# Finding the biaxial strain in the (010) plane that gives Ni4SiGe3 (Pm) the wanted volume per atom

For Ni4SiGe3 (Pm), we search for the biaxial strain in the (010) plane that gives a volume per atom of 13.439 Å³, within 0.007 Å³. Each run uses CHGNet 0.3.0 in the chgnet package. We can run the calculations only at 0, +0.8, +1.6 and +2.4 %.

At 0 %, the first calculation yields 13.298 Å³. With the value too low, we turn to +0.8 %, because stretching a crystal usually gives it more volume. This run gives 13.351 Å³. A straight line through the last two runs reaches the target at about +2.13 %. The nearest available setting is +2.4 %, which gives 13.441 Å³. That is within the tolerance, so no further runs are needed.